## Setting the biaxial strain in the (111) plane so that Tl2SiF6 (Fm-3m) has the required density

Task: determine the biaxial strain in the (111) plane for which the density of Tl2SiF6 (Fm-3m) equals 6.25 g/cm³ to within 0.01 g/cm³, using PET-OMAD-S calculations in UPET. We may carry out runs at -3, -2, -1 and 0 % and at no intermediate or additional settings.

At 0 % the result is 6.12 g/cm³. So far the result is too low, and stretching a crystal usually lowers its density. This points to -1 %, where we obtain 6.17 g/cm³. A straight line through the two latest results meets the target near -2.6 %, so the next run is at -3 %: 6.26 g/cm³. That lies within the tolerance, and the search is complete after three runs.